The task is to find, among 9 crystals that contain tin, a crystal with an effective electron mass of 0.211 mₑ, within 0.030 mₑ. Candidates are calculated one after another with AM05 in VASP. The geometries entering these calculations come from an earlier relaxation with r2SCAN.

The band gap of each candidate is known from earlier calculations and is listed in the following table.

\begin{tabular}{lrr}
\hline
candidate & structure & band gap (eV) \\
\hline
Si2Ge3SnN8 & Pm & 2.3 \\
MgTiZnSnO6 & R3 & 2.8 \\
HfSnS4 & Imma & 0.4 \\
K2SnBr6 & Fm-3m & 1.2 \\
SrAl2SnO6 & I-42m & 1.0 \\
Ge4SnTe5 & Cm & 0.3 \\
Ba2ZrSnO6 & P4/mmm & 2.3 \\
SnH5CI3N2 & Amm2 & 0.8 \\
WSnO5 & C2 & 2.2 \\
\hline
\end{tabular}

In earlier results for crystals that contain tin, the band gap and the effective electron mass mostly rise together: a larger band gap goes with a larger effective electron mass. This is used to select the next candidate.

The first candidate is SnH5CI3N2, and its effective electron mass comes out as 0.251 mₑ. The value is above the target, which points to a smaller band gap. Accordingly, HfSnS4 (band gap 0.4 eV) is calculated and gives 0.202 mₑ. Since this is within the tolerance, this crystal is the one that was looked for.